This search covers 13 crystals of space group Cmmm. We seek a formation energy of -0.582 eV/atom within 0.100 eV/atom. Each candidate is calculated in turn with r2SCAN in VASP 6.6.1.

The table lists the mean nearest-neighbour distance of each candidate, taken from earlier calculations.

```
candidate	mean nearest-neighbour distance (Å)
HfTiS4	2.440
NiIr2RuSi8	2.383
TaW5	2.740
ScNiPt4	2.588
V3WO8	1.924
LuNbO4	2.016
AlInCo4B4	2.001
TiW	2.744
La3Al2FeO9	2.042
ZrSnSe4	2.654
TaInO4	2.008
ScGa2InN4	2.203
HfSnO4	2.069
```

Among crystals of space group Cmmm, those with a larger mean nearest-neighbour distance mostly have a higher formation energy, according to earlier results. The search uses this trend. We start with V3WO8. It gives -2.603 eV/atom. Since this is too low, a crystal with a larger mean nearest-neighbour distance is taken next: NiIr2RuSi8, with a mean nearest-neighbour distance of 2.383 Å, which gives -0.423 eV/atom. Too high, so a crystal with a smaller mean nearest-neighbour distance is tried: ScGa2InN4, at 2.203 Å, which gives -0.531 eV/atom. The result is close enough to -0.582 eV/atom, so this is the crystal looked for.